At which share of S replaced by Se does the lattice parameter c of ZnS (rock salt) reach 5.1349 Å, within 0.0100 Å? We answer this with PBEsol calculations in VASP. Only the settings 0, 16.7, 50, 83.3 and 100 % are available for runs.

We start at 100 % and obtain 5.2739 Å. 83.3 % is tried next and gives 5.2314 Å. It was the only direction left, because the first run used an extreme setting and its value was too high. A linear estimate from the last two points puts the target near 45 %. We run at 50 %, the closest setting, and get 5.1390 Å. This is within the tolerance, so the search ends.